The pressure at which the mean nearest-neighbour distance of ZrTiO4 (R-3m) reaches 2.06 Å within 0.01 Å is sought. It is determined by rigid-ion Morse calculations with LAMMPS. Calculations can be carried out only at 0, 5, 10 and 20 GPa.

At 0 GPa, a value of 2.10 Å is obtained. It is known that pressure usually brings the atoms closer together. With the current value too high, 5 GPa was therefore chosen next, and 2.09 Å was obtained. The linear estimate based on the last two runs is 20.0 GPa. Taking the nearest available setting, 20 GPa, yields 2.06 Å. Since the target is reached within the tolerance, the search is complete.

A complete list of the runs, in chronological order, is given below.

```
pressure (GPa),mean nearest-neighbour distance (Å)
0,2.10
5,2.09
20,2.06
```